Choosing a crystal with a set maximum zone-centre phonon frequency without LO shift from a group of crystals of space group I-42m

Among 11 crystals of space group I-42m, the aim was to find one with a maximum zone-centre phonon frequency without LO shift of 316 cm⁻¹, within 8 cm⁻¹. Each candidate was calculated separately with PBEsol in GPAW 26.7.0. Earlier calculations had given the bulk modulus for each candidate, as shown in the following table.

```
candidate   bulk modulus (GPa)
Ga2CdPbAs4               58.85
Al4Sb3As                 58.15
Ga2CdSiAs4               69.06
In4GeBi2Te               39.24
GaInTl2Se4               31.90
Mg2AlCuS4                71.12
Al4SbAs3                 66.92
NaMg2AlSe4               38.69
InCd2AgSe4               53.79
Al4AsP3                  83.98
TiAg4S4                  57.91
```

Since earlier results for crystals of space group I-42m mostly paired a higher bulk modulus with a higher maximum zone-centre phonon frequency without LO shift, this was used to decide which candidate to try.

The first candidate was Mg2AlCuS4, with a calculated maximum zone-centre phonon frequency without LO shift of 421 cm⁻¹.

The value was too high. The next candidate therefore had a lower bulk modulus: InCd2AgSe4, with 53.79 GPa, which gave 204 cm⁻¹.

A linear estimate based on the last two results gave a bulk modulus of about 62.73 GPa. The closest remaining candidate, Ga2CdPbAs4 at 58.85 GPa, gave 240 cm⁻¹.

The last two results, joined by a straight line, pointed to a bulk modulus of about 69.53 GPa. The next candidate was therefore Ga2CdSiAs4, with 69.06 GPa, and it gave 385 cm⁻¹.

From a straight line through the last two results, the target corresponded to a bulk modulus of about 64.20 GPa. Among the candidates left, Al4SbAs3 was nearest at 66.92 GPa. Its result was 370 cm⁻¹.

After five runs, the search ended without a match. Based on the results so far and the rule that guided the search, the wanted crystal should have had a bulk modulus between 58.85 GPa and 66.92 GPa, but none of the untried candidates fell in that range. The closest result was that of Al4SbAs3, at 370 cm⁻¹.